# Lattice parameter c of ZrTiO4 (R-3m) as a function of pressure

We want the pressure at which ZrTiO4 (R-3m) has a lattice parameter c of 16.6492 Å, with a tolerance of 0.0070 Å. Each run is a PET-OMAD-S calculation in UPET 0.3.1. For this question, the set of allowed settings is fixed: 0, 1.5, 3 and 6 GPa.

We start at 0 GPa. The result is 16.7858 Å. At this point the result is too high. It is known that pressure usually shortens the lattice parameters. Applying this, the next setting is 1.5 GPa, and the run gives 16.7515 Å. A straight line through the last two runs reaches the target at about 6.0 GPa. The nearest available setting is 6 GPa, and it gives 16.6537 Å. This lies within the tolerance around the target, and the search is complete after three runs.

The runs described in this section appear in the table below, in the order in which they were carried out.

```
pressure (GPa)    c (Å)
0               16.7858
1.5             16.7515
6               16.6537
```